This section determines, by mBJ calculations in VASP, the biaxial strain in the (100) plane that brings the minimum direct gap of ZrO2 (Pca2_1) to 4.873 eV with a tolerance of 0.010 eV. The geometries used here are not relaxed with the same method as the properties. They come from an earlier relaxation with PBEsol. It should be borne in mind that the workflow permits runs at -1, 0, +1 and +2 % alone.

Run one is made at 0 % and gives 4.945 eV. Too high so far. A second run, needed to establish the direction, is made at -1 % and returns 4.960 eV.

That moved away from the target, so the search turns round to +2 %, giving 4.845 eV. The last two points, joined by a straight line, meet the target at around +1.3 %. Taking the nearest available setting, +1 %, the result is 4.908 eV. No setting meets the tolerance. The target of 4.873 eV lies between the results for the neighbouring settings +1 % and +2 %, but neither is close enough. The nearer is +2 %, at 4.845 eV. A straight line between the two results reaches the target at about +1.6 %.